**Finding the pressure that gives ZnSnO2 (Pm) a chosen lattice parameter c**

Which pressure brings the lattice parameter c of ZnSnO2 (Pm) to 11.044 Å, give or take 0.020 Å? Runs with PET-OMat-S+D3(BJ) in UPET settle it. The available runs cover 0, 4, 8, 12 and 16 GPa and nothing in between.

The search opens at 8 GPa, where the result is 10.839 Å. So far the result is too low, and pressure usually shortens the lattice parameters. That points the search toward 0 GPa, where the value becomes 11.040 Å. This lies close enough to the target to end the search.